## Finding the biaxial strain in the (111) plane that sets the minimum direct gap of AlAs (zinc blende)

Goal: find the biaxial strain in the (111) plane that gives AlAs (zinc blende) a minimum direct gap of 3.199 eV, to within 0.010 eV. Each run is a DSH calculation in VASP 6.6.1. Geometries were taken from an earlier relaxation with r2SCAN. The available settings are -2, -1, 0, +1 and +2 %. No other settings can be run.

The first run, at 0 %, gives 3.084 eV.
This is too low. One run does not show which way to go, so we try +1 %. It gives 2.856 eV.
This step moved away from the target. A run at -1 %, on the opposite side, gives 3.169 eV.
Still short of the target. We go on to -2 %, which gives 3.196 eV.
This is within the tolerance, so the search ends.